At which biaxial strain in the (0001) plane does the density of ScAlGa2N4 (P3m1) reach 4.48 g/cm³, within 0.01 g/cm³? We answer this with PBE calculations in VASP 6.6.1. Calculations exist for 0, +1.2, +2.4 and +3.6 % and for no other settings.

First run: 0 %, giving 4.55 g/cm³. The current value is too high, and stretching a crystal usually lowers its density. We therefore try +2.4 % and get 4.42 g/cm³. A straight line through the last two points gives about +1.3 %. The nearest available setting is +1.2 %. It yields 4.48 g/cm³. That matches 4.48 g/cm³ within the tolerance, and the search is done.